### NbAlPb2O6 (P4/mmm): the biaxial strain in the (001) plane required for a given density

For NbAlPb2O6 (P4/mmm), the biaxial strain in the (001) plane was sought at which the density equals 8.166 g/cm³, within 0.010 g/cm³. The answer was obtained from PBE calculations in VASP. No runs can be made at settings other than -1, 0, +1 and +2 %.

A value of 8.355 g/cm³ was obtained from the first run, at 0 %.

Because the result so far was too high and stretching a crystal usually lowers its density, +2 % was chosen next. It gave 8.160 g/cm³. With this result the target of 8.166 g/cm³ is reached within the tolerance, and the search was ended after two runs.